**Screening films with (11-20) faces for a target electron affinity**

I search 15 films with (11-20) faces for an electron affinity of 3.449 eV, within 0.080 eV, calculating each candidate in turn with WC in SIESTA. Before these calculations, I relaxed the crystal structures with PBE.

The table gives the band gap of each candidate, taken from earlier calculations.

| candidate | crystal structure | film | band gap (eV) |
|---|---|---|---|
| Mg3HgSeS3(11-20) | P3m1 | 10.3 Å | 2.016 |
| Na2TaNbO6(11-20) | R-3 | 11.1 Å | 2.644 |
| TiSiC2(11-20) | P3m1 | 8.0 Å | 0.735 |
| AgSnTeSe(11-20) | R3m | 8.4 Å | 0.231 |
| In2SbP(11-20) | P3m1 | 6.7 Å | 0.721 |
| LiNbO3(11-20) | R3c | 5.2 Å | 3.456 |
| In2CO(11-20) | R3m | 3.7 Å | 0.452 |
| Li2TaNbO6(11-20) | R-3 | 7.8 Å | 2.602 |
| CaBe2CS(11-20) | P3m1 | 3.4 Å | 1.556 |
| ZnCdTe2(11-20) | P3m1 | 6.8 Å | 2.074 |
| GaBP2(11-20) | P3m1 | 3.5 Å | 1.234 |
| Ga2AsP(11-20) | R3m | 8.0 Å | 1.174 |
| AlInCdO4(11-20) | R3m | 6.7 Å | 1.191 |
| AlInBAs3(11-20) | P3m1 | 5.9 Å | 0.282 |
| GaAlAs2(11-20) | R3m | 12.2 Å | 0.995 |

In earlier results for films with (11-20) faces, the electron affinity mostly went down when the band gap went up. This guides the search. The first candidate is In2CO(11-20), with an electron affinity of 4.528 eV. That is too high, so I take a crystal with a larger band gap next: CaBe2CS(11-20), whose band gap is 1.556 eV. It gives 1.196 eV. A linear estimate from the last two results gives a band gap of roughly 0.810 eV. The closest remaining candidate is TiSiC2(11-20) (0.735 eV), which yields 3.503 eV. This meets the target: TiSiC2(11-20) has 3.503 eV, found in three runs.